### Finding a crystal with a given formation energy among crystals that contain vanadium

Our task is to find a crystal. It should have a formation energy of -0.955 eV/atom, within 0.060 eV/atom. The candidates are 8 crystals that contain vanadium, and we calculate them one by one with PBE in GPAW. The mean atomic mass does not need to be calculated. The table below gives it for every candidate.

| candidate | mean atomic mass (u) |
|---|---|
| VWSi2Ge2 (Cmmm) | 73 |
| VAl2SbO8 (P3m1) | 30 |
| VCo4Mo3Si4 (P-43m) | 57 |
| TaVN2 (P-3m1) | 65 |
| VMoN2 (P6_3/mmc) | 44 |
| VZn4AlO8 (P2/m) | 33 |
| Ta2NbVSi4 (Pmmm) | 77 |
| VMoSe4 (Cmmm) | 77 |

The mean atomic mass is a good guide here. For crystals that contain vanadium, earlier results show that a higher mean atomic mass mostly means a higher formation energy. We choose candidates with this in mind.

First we calculate Ta2NbVSi4. The result is -0.258 eV/atom.

The target is lower than this. We move to a crystal with a lower mean atomic mass. That is TaVN2, at 65 u. The result is -0.928 eV/atom.

This is the crystal we were looking for. The search stops here.